Calculations at the vdW-DF-C09 level with SIESTA 5.4.2 were used to find the shear strain between [010] and [001] for which the mean nearest-neighbour distance of Ga2In2TeSe3 (Fmm2) equals 2.6700 Å to within 0.0007 Å. Runs can be performed only at the settings 0, +1.8, +3.6 and +5.4 %, and no intermediate values are accessible.

The search was started at 0 %, where 2.6903 Å was found. The first run sat at the edge of the available settings and exceeded the target. The search therefore moved inward to +3.6 %, where the result was 2.6715 Å.

The direction of the last step was correct, but a larger change was needed. At +5.4 %, a value of 2.6698 Å was found. With this value, the target is reproduced within the tolerance, and the search was terminated.